Aim: find the biaxial strain in the (10-10) plane at which Zn5Se2S3 (R3m) has a volume per atom of 21.47 Å³, within 0.06 Å³. The runs use Stillinger-Weber in LAMMPS 22 Jul 2025. We can run at -1.5, 0, +1.5 and +3 % and at no other settings.

We begin at 0 %, which gives 21.02 Å³. Because stretching a crystal usually gives it more volume, and the current value is too low, +1.5 % is the setting to try next. It gives 21.34 Å³. The value moved towards the target without reaching it, so we go further, to +3 %, and get 21.65 Å³. Search ends without a match. The target of 21.47 Å³ falls between the results for +1.5 % and +3 %, adjacent settings, and both miss by more than the tolerance. Best available: +1.5 %, giving 21.34 Å³. Linear interpolation puts the target at roughly +2.1 %.